Our question: at what strain along [100] under uniaxial stress does the density of TaP (I4_1md) reach 11.205 g/cm³, within 0.005 g/cm³? We answer it with r2SCAN calculations in GPAW 26.7.0. We can only run the calculation at a fixed set of settings. These are -2.4, -1.6, -0.8 and 0 %.

Our starting point is −2.4 %. There the value is 11.235 g/cm³.

So far the value is too high. Since stretching a crystal usually lowers its density, the search moves to −1.6 %. That run gives 11.206 g/cm³. This is within the tolerance, and the search ends. In total we made two runs.